**Locating a prescribed mean nearest-neighbour distance within crystals that contain rhenium**

Target: a mean nearest-neighbour distance of 1.89 Å, within 0.04 Å. Candidates: 12 crystals that contain rhenium. Method: r2SCAN in the unnamed plane-wave code, one candidate per run. For each candidate, the mean atomic mass is known in advance. The table lists it.

```json
[
  {"candidate": "ReMoO6", "structure": "P4/nmm", "mean atomic mass (u)": 47.27},
  {"candidate": "Re3MoO12", "structure": "P4/mmm", "mean atomic mass (u)": 52.91},
  {"candidate": "ReMoO6", "structure": "P4mm", "mean atomic mass (u)": 47.27},
  {"candidate": "NbRe", "structure": "Cmme", "mean atomic mass (u)": 139.56},
  {"candidate": "TiTaRe2", "structure": "P4mm", "mean atomic mass (u)": 150.31},
  {"candidate": "NaCuRe2O8", "structure": "I-4", "mean atomic mass (u)": 48.91},
  {"candidate": "Al2Re", "structure": "P6_3/mmc", "mean atomic mass (u)": 80.06},
  {"candidate": "Re2W3", "structure": "R-3m", "mean atomic mass (u)": 184.79},
  {"candidate": "Sr2MgReSe6", "structure": "Fm-3m", "mean atomic mass (u)": 85.96},
  {"candidate": "LaZn2Re", "structure": "P4/mmm", "mean atomic mass (u)": 113.97},
  {"candidate": "ZrTiRe4", "structure": "P6_3mc", "mean atomic mass (u)": 147.32},
  {"candidate": "TaRe2", "structure": "CdI2 type", "mean atomic mass (u)": 184.46}
]
```

Among crystals that contain rhenium, a higher mean atomic mass has mostly gone with a larger mean nearest-neighbour distance in earlier results. The search uses this as a guide.

The first candidate is TaRe2. Its mean nearest-neighbour distance comes out as 2.72 Å. The result exceeds the target. Next comes Al2Re, whose mean atomic mass is lower at 80.06 u. Result: 2.54 Å. Since the value is above the target, the search moves to a lower mean atomic mass. ReMoO6 (P4/nmm), at 47.27 u, yields 1.81 Å. A straight line through the last two results puts the target at a mean atomic mass of about 50.86 u. Of the remaining candidates, NaCuRe2O8 comes nearest (48.91 u) and gives 1.80 Å. Contrary to the rule of thumb, NaCuRe2O8 lies further from the target. Factors other than the mean atomic mass play a part. The search goes on. Since the value is below the target, the search moves to a higher mean atomic mass. Re3MoO12, at 52.91 u, yields 1.87 Å. This matches 1.89 Å within the tolerance. The search ends here.